The task: find the biaxial strain in its plane at which InSbTe3 (single layer) has a band gap of 0.33 eV, give or take 0.01 eV. Each trial is a PBE+D3(BJ) calculation run in Quantum ESPRESSO. Keep in mind that results can be obtained for 0, +0.8, +1.6 and +3.2 % only, so those are the settings we can check.

As a starting point we take 0 %, which gives 0.28 eV. We began at one end of the range and got a value below the target. The search can only continue in one direction now. Trying +1.6 % gives 0.36 eV. Using a linear estimate through the last two points gives about +1.00 %. The nearest setting is +0.8 %, and there the value is 0.32 eV. That is close enough to the target of 0.33 eV, and we can stop.